# Finding the pressure at which Ru (hcp) has the desired density

At what pressure does the density of Ru (hcp) reach 12.793 g/cm³, within 0.020 g/cm³? This is determined by calculations with PET-OMAD-S in UPET. Runs can be carried out at the following settings only: 0, 3, 6 and 9 GPa.

The first run, at 3 GPa, gives 12.724 g/cm³. As pressure raises the density, and the present result is too low, the setting 9 GPa lies on the appropriate side. Its run gives 12.944 g/cm³. From a straight line through the last two points, about 4.9 GPa is expected to meet the target. The nearest setting is 6 GPa, and it gives 12.834 g/cm³. The settings 3 GPa and 6 GPa are adjacent, and the target, 12.793 g/cm³, falls between their results. Neither lies within the tolerance, so the search ends without a match. The nearest result is that of 6 GPa, 12.834 g/cm³. Linear interpolation places the target at about 4.9 GPa.